Among 12 crystals of space group Amm2, the search looks for a minimum direct gap of 2.87 eV, allowing 0.10 eV. Each candidate is calculated separately with PBEsol in Quantum ESPRESSO. Earlier calculations give the formation energy of each candidate:

| candidate | formation energy (eV/atom) |
|---|---|
| Ga8As5P3 | -0.342 |
| GaIn3AsP3 | -0.236 |
| Li8GeSnO8 | -1.976 |
| NaLiTa2O6 | -2.682 |
| HfGe3O8 | -2.001 |
| Hf2SnPbO6 | -2.623 |
| ScTaPb2O6 | -2.428 |
| Sc3Al2InN6 | -1.368 |
| SrCaTi2O6 | -3.242 |
| Zn2Cd2TeSeS2 | -0.559 |
| Li2TaNbO6 | -2.548 |
| PbTiO3 | -2.388 |

The choice of the next candidate follows a trend from earlier results for crystals of space group Amm2: where the formation energy is higher, the minimum direct gap is mostly smaller. First, Sc3Al2InN6 is calculated. Result: 1.43 eV. The value is too low. The candidate NaLiTa2O6 has a lower formation energy, -2.682 eV/atom, and its result is 2.85 eV. This crystal is the one sought, and the search stops after two runs.